Finding the pressure for a target lattice parameter c in Al4CuPt (P4/mmm)

This search concerns Al4CuPt (P4/mmm) and its lattice parameter c. The target is 5.692 Å, with a tolerance of 0.003 Å. The setting to vary is the pressure, and the runs use PBE in VASP 6.6.1. The available settings are limited to 0, 2, 4 and 6 GPa.

The search starts at 0 GPa. The result is 5.744 Å.

At this point the value is too high. The relevant fact is that pressure usually shortens the lattice parameters. This points to 4 GPa as the next setting. The run gives 5.710 Å.

A straight line through the two latest runs suggests about 6.1 GPa. The run is made at 6 GPa, the closest available setting. It gives 5.693 Å.

This is within the tolerance of the target. The search stops here.

Here is the complete list of runs described above. They appear in the order in which they were carried out.

<table>
<tr><th>pressure (GPa)</th><th>c (Å)</th></tr>
<tr><td>0</td><td>5.744</td></tr>
<tr><td>4</td><td>5.710</td></tr>
<tr><td>6</td><td>5.693</td></tr>
</table>